The task is to find the pressure that brings the lattice parameter b of W3Si4Ge2 (Cm) to 3.233 Å within 0.002 Å. To this end, calculations were performed with PET-OMAD-S in UPET. Runs are possible at 0, 2, 4 and 8 GPa and at no other settings.

The initial run was made at 0 GPa and produced 3.238 Å. The value obtained so far is too high. Since pressure usually shortens the lattice parameters, the next run was made at 2 GPa, which gives 3.227 Å. No setting meets the tolerance. The neighbouring settings 0 GPa and 2 GPa give results on either side of the target of 3.233 Å, but neither lies close enough to it. The closer of the two is 0 GPa, at 3.238 Å. Linear interpolation between the two results places the target at approximately 0.9 GPa.